Among 13 crystals of four elements, one is sought whose mean nearest-neighbour distance equals 2.01 Å within 0.03 Å. The candidates are calculated one after the other with SevenNet-l3i5+D3(BJ) in SevenNet 0.13.0. The candidates are listed below together with their known mean atomic mass.

| candidate | structure | mean atomic mass (u) |
|---|---|---|
| Al2GaInN4 | P-42m | 37 |
| CaTi2PbO6 | P4mm | 44 |
| GaIn3Te2Se2 | Cm | 103 |
| Mg2SiGeN4 | Pc | 26 |
| Zr2HfTiO8 | Pmm2 | 45 |
| CeZrS2O2 | R3m | 55 |
| KYI2F2 | R3m | 70 |
| TaBi2PO8 | P2/c | 63 |
| Ba2ZrTiO6 | Amm2 | 51 |
| Y6TaNbO14 | C2/m | 47 |
| Ba3SrCl4F4 | I4mm | 60 |
| SrTi2PbO6 | P4mm | 49 |
| Ba2ZrTiO6 | P4/mmm | 51 |

The choice is guided by earlier results for crystals of four elements: where the mean atomic mass is higher, the mean nearest-neighbour distance is mostly larger as well.

1. Starting with Ba2ZrTiO6 (P4/mmm), the calculated mean nearest-neighbour distance is 2.20 Å.
2. The value is too high. Taking Al2GaInN4 next, whose mean atomic mass is 37 u and thus lower, gives 1.94 Å.
3. The last two results suggest, by a linear estimate, a mean atomic mass of about 41 u. CaTi2PbO6 is closest among those left, at 44 u. It yields 2.01 Å.

The result matches the target of 2.01 Å within the tolerance, so this crystal is the one looked for, found after three runs.